At what thickness of a film with (010) faces does the mean nearest-neighbour distance of Ta3WMo2 (Amm2) come to 2.6100 Å, within a tolerance of 0.0030 Å? This is settled by calculations at the PBEsol level in the unnamed plane-wave code. Calculations are, however, available only at 4.8, 6.4, 8 and 9.6 Å, so the answer must be drawn from these settings alone.

We begin at 6.4 Å, which gives 2.5698 Å. The value falls short of the target. Since one run alone does not reveal the direction of change, a further calculation is performed at 4.8 Å, yielding 2.5428 Å. The direction was wrong. A run at 8 Å, on the opposite side, gives 2.5881 Å. The direction was correct and the distance insufficient. A run at 9.6 Å, further along, gives 2.6088 Å. As this is within the tolerance of the target, the search is complete, having required four runs in all.